## Search over strain along [1-100] under uniaxial stress for the target volume per atom of Tl6TeO6 (R-3)

The aim here is to find the strain along [1-100] under uniaxial stress at which Tl6TeO6 (R-3) has a volume per atom of 23.556 Å³, to within 0.006 Å³. The runs were done with PBE in VASP. Bear in mind that we can only look at 0, +0.75, +1.5 and +2.25 %, since those are the settings for which runs can be done here.

A first calculation at +0.75 % yields 23.545 Å³.

The value so far is too low. Since stretching a crystal usually gives it more volume, the next setting to try is +2.25 %, which gives 23.611 Å³.

Because the target lies between what +0.75 % and +2.25 % gave, we chose +1.5 %, which sits between the two, and got 23.576 Å³.

Here the available settings are simply too coarse. The target of 23.556 Å³ falls between neighbouring settings +0.75 % and +1.5 %, and neither result is within the tolerance. Interpolating in a straight line gives about +1.02 %. The closest actual result is 23.545 Å³, for +0.75 %.